**The pressure that gives Hf3TiO8 (P-4m2) a chosen minimum direct gap**

This search looks for the pressure that brings the minimum direct gap of Hf3TiO8 (P-4m2) to 2.418 eV. A deviation of up to 0.005 eV is accepted. All runs use PBE in ABINIT. Calculations could be carried out at 0, 4, 8, 12 and 16 GPa and at no other settings.

The first run, at 0 GPa, gives 2.322 eV. Since the first setting lies at one end of the range, a result that is too low leaves only one side open. The search moves to 8 GPa. This run gives 2.369 eV. A linear estimate from the last two points puts the target near 16.3 GPa. We run at 16 GPa, the closest setting available. The result is 2.415 eV. The tolerance is met, and the search stops after three runs.